# Minimum direct gap of Ga3AlN4 (Cm) as a function of biaxial strain in the (010) plane

The goal is the biaxial strain in the (010) plane at which Ga3AlN4 (Cm) has a minimum direct gap of 2.448 eV, to within 0.010 eV. Runs use PBE in CP2K 2026.2. The calculations can be run at -3, -2, -1 and 0 % and at no other settings.

Starting at 0 %, the result is 2.238 eV. −1 % is tried next and gives 2.344 eV. It was the only direction left, because the first run used an extreme setting and its value was too low. A straight line through the two latest runs hits the target near −2.0 %, so the next run is at −2 %. It gives 2.402 eV. A linear estimate from the last two points puts the target near −2.8 %. We run at −3 %, the closest setting, and get 2.444 eV. With this result inside the tolerance, the search is complete.